We seek the biaxial strain in the (001) plane at which Ga4Tl4Se7S (Pm) has a density of 6.237 g/cm³. A deviation of 0.010 g/cm³ is accepted. The density is calculated with r2SCAN+rVV10, using VASP 6.6.1. Calculations are available only at the following settings: 0, +1, +2 and +3 %.

The first setting is 0 %. It gives 6.441 g/cm³. So far the result is too high. It is known that stretching a crystal usually lowers its density. The search therefore moves to +1 %. The value there is 6.360 g/cm³. The value approached the target without reaching it. We therefore go on to +2 %, which yields 6.306 g/cm³. The last two runs define a straight line. It meets the target at roughly +3.3 %. The closest setting available is +3 %, with a result of 6.244 g/cm³. This lies within the tolerance of the target, so the search ends.